Below, the strain along [010] under uniaxial stress is varied for ZrHfTi2O8 (C222) until its band gap lies within 0.010 eV of 2.314 eV. The calculations were done in VASP 6.6.1 with PBE. Results can be looked up for the settings -3, -1.5, 0, +1.5 and +3 %, but not for any intermediate setting.

The first run, at 0 %, gives 2.208 eV. The result is below the target. A single run does not tell us the direction, so a second one follows at -3 %, giving 2.103 eV. A linear estimate from the last two runs puts the target near +3.0 %. We use the closest available setting, +3 %, and get 2.313 eV. That is close enough to the target of 2.314 eV, and the search ends after three runs.